For SiGe2Sn (Pm), I look for the strain along [001] under uniaxial stress at which the volume per atom comes to 24.269 Å³, within 0.030 Å³, using PET-OMAD-S in UPET. Keep in mind that the setup allows -2, -1, 0, +1 and +2 % and nothing else.

The first run, at 0 %, gives 24.545 Å³. The value so far is too high. Since stretching a crystal usually gives it more volume, I move to -1 %, which gives 24.418 Å³.

Drawing a straight line through the last two results, I expect the target near -2.2 %. I run the nearest available setting, -2 %, and get 24.285 Å³. That result is close enough to 24.269 Å³, and the search ends after three runs.